For MgSiN2 (Pna2_1), we look for the share of N replaced by Se that gives a gap between filled and empty levels of 0.7 eV within 0.1 eV, using WC calculations in SIESTA 5.4.2. A relaxation with HSE06 precedes these calculations and fixes the structures. Runs are possible only at 0, 3.12, 6.25 and 12.5 %, and the search therefore stays within this set.

We start at 12.5 % and obtain 0.0 eV.

With the first setting at the edge of the range and its value too low, the search has only one direction to go. It proceeds to 6.25 %, which gives 0.4 eV.

Since the last step helps but does not reach the target, we move on to 3.12 % and find 0.7 eV.

This lies within the tolerance, and the search ends after three runs.